## Adjusting strain along [001] under uniaxial stress to reach a target minimum direct gap for BeSiN2 (I-42d)

Search over strain along [001] under uniaxial stress for BeSiN2 (I-42d): the minimum direct gap should come to 4.292 eV within 0.010 eV. Calculations: r2SCAN, VASP. Only the settings -1.2, 0, +1.2 and +2.4 % are open for runs.

At -1.2 % the calculation gives 4.069 eV. First run at an extreme setting: the value is too low. All remaining settings lie on one side of it. Next is 0 %, with a result of 4.213 eV. The last two points put the target near +0.7 % on a straight line. Run at +1.2 %, the nearest available, gives 4.295 eV. This is within the tolerance, so the search ends.

The full set of runs follows, in order of execution.

```
strain (%)	minimum direct gap (eV)
-1.2	4.069
0	4.213
1.2	4.295
```